We want to find the pressure at which Si3Ge5 (P3m1) has a lattice parameter a of 4.029 Å, within 0.002 Å. The runs are done with GFN1-xTB in tblite 0.8.0. Keep in mind that calculations are available only at 0, 0.5, 1, 1.5 and 2 GPa, so the answer has to be one of these settings.

The first run, at 1.5 GPa, gives 4.014 Å. So far the result is too low. Recall that pressure usually shortens the lattice parameters. Following that, we try 0.5 GPa next and obtain 4.030 Å. The result lies within the tolerance, and we are done. If we interpolate between the runs, we expect precisely 4.029 Å at about 0.563 GPa.